### Finding the pressure that gives Hf2Ti3O10 (R-3m) its desired lattice parameter a

Calculations with PBE, performed in VASP 6.6.1, are used to locate the pressure at which Hf2Ti3O10 (R-3m) has a lattice parameter a of 3.4973 Å, within 0.0030 Å. Calculations are available only at the following settings: 0, 5, 10 and 15 GPa.

At 0 GPa, the starting point, the calculation returns 3.5193 Å. It is well established that pressure usually shortens the lattice parameters. As the current result was too high, the setting 5 GPa was the sensible next choice, and it returned 3.4966 Å. That is close enough to the target of 3.4973 Å, so the search stops after two runs.